The question is which of 12 crystals that contain caesium comes within 10.0 cm⁻¹ of a maximum zone-centre phonon frequency without LO shift of 114.5 cm⁻¹. Calculations with PET-OMat-S+D3(BJ) in UPET 0.3.1 check one candidate at a time. Already known for each candidate is the mean atomic mass, listed here:

```
candidate            mean atomic mass (u)
Cs2ZnPbBr6 (I4/m)                   101.8
Cs2SnPbBr6 (P4/m)                   107.1
CsRbPb2Cl6 (Pmn2_1)                  84.5
CsRbPb2Br6 (P4/mmm)                 111.2
CsNaPb2Br6 (P4/mmm)                 105.0
CsHgSb (P6_3/mmc)                   151.8
CsRbPb2I6 (Pmn2_1)                  139.4
CsTlICl (P4mm)                      124.9
CsNaMnH6 (F-43m)                     24.1
CsZnPS4 (I-4)                        51.1
Cs4CdAsP (R3m)                      107.1
Cs3HI2 (P4/mmm)                     108.9
```

Earlier results for crystals that contain caesium show a trend: as the mean atomic mass grows, the maximum zone-centre phonon frequency without LO shift mostly falls. This trend steers the choice of the next candidate. The candidate Cs2SnPbBr6 goes first and gives 150.8 cm⁻¹. That is too high, so the next candidate has a higher mean atomic mass: Cs3HI2, at 108.9 u. It gives 493.5 cm⁻¹. The result for Cs3HI2 moves away from the target, against the rule of thumb, so the mean atomic mass does not decide everything. Since the value is too high, we choose CsRbPb2I6, whose mean atomic mass is higher at 139.4 u. Its result is 118.7 cm⁻¹. That is within the tolerance, so this crystal is the one sought. The search stops here.